# Finding the biaxial strain in the (0001) plane that gives MoS2 (P6_3/mmc) a set maximum zone-centre phonon frequency without LO shift

Target: a maximum zone-centre phonon frequency without LO shift of 455 cm⁻¹ for MoS2 (P6_3/mmc), within 1 cm⁻¹. Calculations with PBE+D3(BJ) in VASP search over biaxial strain in the (0001) plane. Available settings for runs: -1.5, 0, +1.5 and +3 %, and none in between.

The search starts at 0 % and gets 469 cm⁻¹. One run cannot tell which way lowers the value. A run at +1.5 % gives 463 cm⁻¹. The last two runs, joined by a straight line, point to about +3.5 %. +3 % is the closest available and gives 455 cm⁻¹. That is close enough to 455 cm⁻¹, within tolerance, so no further run is made.

All runs, in the order made:

| strain (%) | max. phonon at Γ, no LO shift (cm⁻¹) |
|---|---|
| 0 | 469 |
| 1.5 | 463 |
| 3 | 455 |